Which strain along [001] under uniaxial stress gives BaO2 (I4/mmm) the right minimum direct gap

Here we're looking for the strain along [001] under uniaxial stress that gives BaO2 (I4/mmm) a minimum direct gap of 2.16 eV, within 0.01 eV. The calculations are done with PBEsol in FLEUR MaX-R8.1. The atomic positions and cells were relaxed with r2SCAN first. Keep in mind that the choices are -0.75, 0, +0.75 and +1.5 %. We can't do a run at any other setting.

Our first run is at 0 %, and it comes out at 2.11 eV. That's too low, and from one run we can't tell which way to go, so we try -0.75 %. It gives 2.08 eV. A linear estimate based on the last two runs says about +1.25 %. The nearest setting we have is +1.5 %, giving 2.16 eV. That lands inside the tolerance around the target of 2.16 eV, so we stop.